Here the question is which of 9 arsenic-doped crystals reaches a maximum gap near the Fermi level of 0.45 eV, within 0.03 eV. We answer it by calculating one candidate after another with PBE in VASP 6.6.1. For each candidate, earlier calculations already provide the change in volume per atom. The following table summarises these values.

<table>
<tr><th>candidate</th><th>crystal structure</th><th>defect</th><th>change in volume (%)</th></tr>
<tr><td>Al2CS</td><td>R3m</td><td>As-doped, −2% biaxial strain in the (0001) plane, cell of 28 atoms</td><td>1.232</td></tr>
<tr><td>Sb2O5</td><td>C2/c</td><td>As-doped, cell of 28 atoms</td><td>-0.136</td></tr>
<tr><td>NbCu3Se4</td><td>P-43m</td><td>As-doped, cell of 32 atoms</td><td>-0.010</td></tr>
<tr><td>SiC</td><td>R-3m</td><td>As-doped, cell of 28 atoms</td><td>0.415</td></tr>
<tr><td>TlAgSe</td><td>Pnma</td><td>As-doped, cell of 24 atoms</td><td>-0.301</td></tr>
<tr><td>Ba2SnS4</td><td>P2_1/c</td><td>As-doped, cell of 28 atoms</td><td>0.299</td></tr>
<tr><td>SnP2O7</td><td>P-1</td><td>As-doped, cell of 40 atoms</td><td>2.611</td></tr>
<tr><td>Li2TaNbO6</td><td>R3</td><td>As-doped, cell of 40 atoms</td><td>7.801</td></tr>
<tr><td>CaBe2CS</td><td>P3m1</td><td>As-doped, +1.2% biaxial strain in the (0001) plane, cell of 30 atoms</td><td>0.757</td></tr>
</table>

Earlier results indicate that, within arsenic-doped crystals, the maximum gap near the Fermi level is mostly larger where the change in volume per atom is larger. This trend guides the selection.

For the first candidate, As-doped Sb2O5, the calculation gives 0.58 eV.

That is too high, so the next candidate has a smaller change in volume per atom: As-doped TlAgSe, at -0.301 %. It gives 0.44 eV.

The search therefore ends with this crystal, after two runs.